This work finds, by MACE-MPA-0 calculations with MACE, the biaxial strain in the (100) plane for which the volume per atom of HfTiPb2O6 (P4mm) equals 13.705 Å³ to within 0.030 Å³. Runs are available at -1.5, -0.75, 0, +0.75 and +1.5 % and at no intermediate values.

We start at 0 % and obtain 13.966 Å³. The value so far is too high. Since stretching a crystal usually gives it more volume, the next run uses -1.5 % and gives 13.686 Å³.

This lies within the tolerance of the target, so the search ends after two runs. The interpolated setting for exactly 13.705 Å³ is about -1.398 %.